This search varies the biaxial strain in the (0001) plane for GeBiSbTe4 (R3m) until its volume per atom comes within 0.05 Å³ of 30.81 Å³. Each run uses MACE-MPA-0 in MACE. Runs are possible only at -2, -1, 0, +1 and +2 %.

The first run, at +2 %, gives 31.76 Å³.
The current result is too high. It is known that stretching a crystal usually gives it more volume. This points to 0 %, which gives 31.31 Å³.
A linear estimate places the target at about -2.2 %. Since -2 % is the nearest available setting, the next run uses it and gives 30.84 Å³.
This lies within the tolerance, so the search ends after three runs.